For W3MoS8 (Imm2), we vary the biaxial strain in the (010) plane until the band gap matches 0.67 eV within 0.01 eV. All runs use PBE+D3(BJ) in VASP 6.6.1. The available settings are limited to 0, +0.75, +1.5 and +2.25 %.

A first run at 0 % gives a value of 0.85 eV. Since the first run starts from the edge of the range and gives too high a value, the search can only move one way. The run with +1.5 % follows and gives 0.78 eV.

A further step in the same direction, to +2.25 %, gives 0.67 eV. This value is within the tolerance, which ends the search.